Here the question is which of 9 crystals of space group I-4 that contain oxygen gives a formation energy of -3.293 eV/atom. A deviation of 0.070 eV/atom is allowed. The formation energy is calculated candidate by candidate, using r2SCAN in the unnamed plane-wave code.

Earlier calculations give the volume per atom of each candidate. The table lists them.

| candidate | volume per atom (Å³) |
|---|---|
| Zr2NbVO8 | 10.861 |
| SrHfTiPbO6 | 12.909 |
| CuAuRe2O8 | 13.176 |
| LuYV2O8 | 11.553 |
| BaCaWPbO6 | 14.458 |
| SiGeO4 | 15.258 |
| AgSnBO4 | 13.350 |
| BeSeO4 | 12.863 |
| Zr2GeSnO8 | 10.997 |

Earlier results for crystals of space group I-4 that contain oxygen show a trend. Those with a larger volume per atom mostly have a higher formation energy. This guides the choice.

Start with BaCaWPbO6. The calculation gives -2.612 eV/atom.

Too high. The next candidate needs a smaller volume per atom. That is AgSnBO4, at 13.350 Å³. Its result is -1.582 eV/atom.

This step went the wrong way. AgSnBO4 was chosen for its volume per atom, but the result moved away. The volume per atom alone does not decide. The search continues. Since the result is too high, we chose Zr2GeSnO8, whose volume per atom is smaller at 10.997 Å³, and obtained -2.767 eV/atom.

That is too high. So the next crystal should have a smaller volume per atom. The choice is Zr2NbVO8, with a volume per atom of 10.861 Å³. It gives -3.237 eV/atom.

This is the crystal we were looking for.